### Selecting from crystals of space group P6_3/mmc a crystal with a required density

Which of 11 crystals of space group P6_3/mmc has a density of 8.963 g/cm³, within 0.300 g/cm³? To find out, the density was calculated for one candidate after another with rSCAN in VASP. The mean atomic mass was already available for all the candidates and is listed below.

```
candidate  mean atomic mass (u)
Al                           27
ScN                          29
Ag                          108
K3Sb                         60
TaSn                        150
Na3Sb                        48
Pd2Si                        80
Cr2GeC                       47
Ag3As                       100
Nb2GeC                       68
Rh3W                        123
```

Previous results indicate that, for crystals of space group P6_3/mmc, those with a higher mean atomic mass tend to have a higher density as well. I used this to select the candidates.

First, Na3Sb was calculated, and the result is 2.719 g/cm³. The value is below the target, so the next candidate has a higher mean atomic mass. This is Ag (108 u), which gives 10.374 g/cm³. The last two results give a linear estimate of about 97 u for the mean atomic mass. Among those left, Ag3As comes nearest at 100 u, and its result is 8.776 g/cm³. This is within the tolerance, so this crystal is the one that was being looked for.